## Finding a target minimum direct gap among sheets that contain indium

Among 11 sheets that contain indium, we look for a minimum direct gap of 1.35 eV, within 0.04 eV. Calculations with PBE+D3(BJ) in the unnamed plane-wave code test the candidates one after another. Below is the mean nearest-neighbour distance of each candidate, taken from earlier calculations.

| candidate | form | mean nearest-neighbour distance (Å) |
|---|---|---|
| Ga3In3Te4Se2 | single layer | 2.63 |
| InBi4SbTe9 | single layer | 3.03 |
| GaIn3Se3S | 2 layers | 2.54 |
| Ga3InSe4 | single layer | 2.49 |
| GaInTeSe | 3 layers | 2.64 |
| Ga3In3TeSe5 | single layer | 2.54 |
| In3TeSeS | single layer | 2.64 |
| GaInTe2 | single layer | 2.70 |
| InBiSe3 | 3 layers | 2.80 |
| InBi2SbTe4S2 | 2 layers | 2.88 |
| In6Se5S | single layer | 2.63 |

We can use a trend here. Earlier results for sheets that contain indium show that the minimum direct gap is mostly smaller where the mean nearest-neighbour distance is larger. This points to the next candidate. The search begins with In6Se5S. It gives 1.73 eV. The value is above the target. Next is InBiSe3, with a larger mean nearest-neighbour distance of 2.80 Å. It gives 0.89 eV. Linear estimate: mean nearest-neighbour distance near 2.71 Å. Of the remaining crystals, GaInTe2 is closest (2.70 Å). The calculation gives 1.35 eV. Close enough. This is the crystal with a result near 1.35 eV, and no more candidates are needed.